Finding the strain along [0001] under uniaxial stress that gives SiGe (wurtzite) a chosen band gap

At which strain along [0001] under uniaxial stress does the band gap of SiGe (wurtzite) reach 0.86 eV, within 0.02 eV? Calculations with HSE03 in VASP answer this. The structures were relaxed with a different method, PBE, before these calculations. The search is limited to the settings -3.6, -2.4, -1.2 and 0 %, since runs are possible there and nowhere else.

Starting at -2.4 %, the calculation gives 0.60 eV. The value is too low. With only one run the direction is unknown, so the next run is at -1.2 %. It gives 0.73 eV. A straight line through the last two points crosses the target at about 0.0 %. Of the available settings, 0 % is nearest. It gives 0.85 eV. This is within the tolerance, and the search ends after three runs.